Using PET-OMat-S in UPET, I searched for the biaxial strain in the (001) plane that brings the in-plane stress of Ge2TeS (Pm) to -1.266 GPa, within 0.100 GPa. The settings are limited to -1.6, -0.8, +0.8 and +1.6 %, so any run has to use one of them.

At +0.8 %, the first run gave 0.562 GPa. At this point the result was too high. It is known that more stretching needs more tensile stress, and that told me which side to search on. The next setting was -1.6 %, with a result of -1.256 GPa. Since this lies within the tolerance, no further runs were needed. The search took two runs in total.